Search among crystals that contain indium for a wanted band gap

Among 13 crystals that contain indium, we looked for a crystal with a band gap of 0.479 eV, within 0.060 eV. Each candidate was calculated separately with PBEsol in FLEUR. The geometries came from an earlier relaxation with r2SCAN. For all candidates, the mean atomic mass was available in advance, as listed in the following table.

```
candidate           mean atomic mass (u)
LiInTe2 (I-42d)                    94.24
YSc2InN4 (P4mm)                    43.71
Sc2GaIn2N5 (R3m)                   45.93
La3InN (Pm-3m)                    109.11
K3InF6 (Fm-3m)                     34.61
La2InNi2 (P4/mbm)                 102.01
Ga2In2Sb3P (Amm2)                  95.67
InPd3 (Cu3Au type)                108.52
Al2InP3 (P3m1)                     43.62
Ga2InAgS4 (I4/m)                   61.30
ZrInNi4 (F-43m)                    73.47
Sc3AlInN5 (R3m)                    34.67
MgIn3 (Cu3Au type)                 92.19
```

For crystals that contain indium, earlier results had shown that the mean atomic mass and the band gap mostly moved in opposite directions, with a higher mean atomic mass giving a smaller band gap. We relied on this when choosing.

First, Al2InP3 was calculated, giving a band gap of 1.181 eV. Because the last result was too high, Ga2InAgS4, with a higher mean atomic mass of 61.30 u, was calculated next and gave 0.228 eV. Since the value was too low, the next candidate had a lower mean atomic mass. This was Sc2GaIn2N5, with a mean atomic mass of 45.93 u, and it gave 0.920 eV. The search was closed after three runs without a result. Judging by the computed values and the rule used to choose candidates, the wanted mean atomic mass lay between 45.93 u and 61.30 u. None of the untried candidates had a mean atomic mass in that interval. Ga2InAgS4's value of 0.228 eV was the closest one reached.